We look for the biaxial strain in the (001) plane that brings the minimum direct gap of GaInP2 (P-4m2) to 0.691 eV, to within 0.010 eV, with RPBE calculations run in GPAW 26.7.0. Structures were relaxed beforehand with PBE. Runs can be done only at -1.5, 0, +1.5 and +3 %.

Starting point: 0 %, giving 0.905 eV.

That is too high, and one run does not show which way to go, so a second run follows at +1.5 %: 0.838 eV.

The change helped but was not enough. At +3 %, further along, the result is 0.697 eV.

The result is close enough to 0.691 eV, and the search ends here.